### Searching among crystals that contain lead for a given elastic constant C11

The goal is a crystal with an elastic constant C11 of 78 GPa, within 7 GPa, from among 15 crystals that contain lead. Each candidate is computed separately using MACE-MPA-0 in MACE. The mean nearest-neighbour distance of each candidate is known from earlier calculations and is listed below.

| candidate | mean nearest-neighbour distance (Å) |
|---|---|
| SiPb3 (R3m) | 2.7761 |
| MgSnPb4Te6 (P-3m1) | 3.1959 |
| CoCuRePb (F-43m) | 2.6942 |
| MgPbS2 (P3m1) | 2.5760 |
| MgPt6PbO8 (Pm-3) | 2.1308 |
| Cs2SnPbCl6 (P4/mmm) | 3.0665 |
| MnCo3Si3Pb (R3) | 2.3551 |
| CdPbSeS (R3m) | 2.8618 |
| SiSn2Pb (R3m) | 2.6823 |
| KPbBr3 (cubic perovskite) | 3.2358 |
| Ga2HgPb2O6 (R-3m) | 1.9604 |
| Zn4PbS5 (I-4m2) | 2.4123 |
| GePb (zinc blende) | 2.7537 |
| Zn2PbS3 (P-3m1) | 2.6309 |
| RbPbBr3 (cubic perovskite) | 3.2448 |

In earlier results for crystals that contain lead, the mean nearest-neighbour distance and the elastic constant C11 mostly move in opposite directions: a larger mean nearest-neighbour distance comes with a lower elastic constant C11. The search uses this.

KPbBr3 is calculated first and gives an elastic constant C11 of 43 GPa. To raise the value, a candidate with a smaller mean nearest-neighbour distance is taken: Cs2SnPbCl6, at 3.0665 Å. The result is 49 GPa. A straight line through the last two results puts the target at a mean nearest-neighbour distance of about 2.2482 Å. Of the remaining candidates, MnCo3Si3Pb is nearest, with 2.3551 Å. It gives 207 GPa. The last two results, taken on a straight line, point to a mean nearest-neighbour distance near 2.9359 Å. The next candidate is therefore CdPbSeS, at 2.8618 Å, which gives 74 GPa. The result matches the target of 78 GPa within the tolerance. This crystal is the one looked for.